For WMoSe2S2 (Pm), we seek the strain along [100] under uniaxial stress at which the minimum optical phonon frequency comes to 117 cm⁻¹ within 1 cm⁻¹, using PBE+D3(BJ) calculations in the unnamed code. Calculations are available only at 0, +1.5, +3 and +4.5 %, so the answer must be chosen from these settings.

Starting at 0 % gives 123 cm⁻¹. A value above the target at the extreme first setting leaves only the settings on one side. Of these, +1.5 % comes next and yields 120 cm⁻¹. A straight line through the last two runs reaches the target near +3.0 %. The nearest available setting, +3 %, gives 117 cm⁻¹. The target of 117 cm⁻¹ is thereby reached within the tolerance, after three runs in total.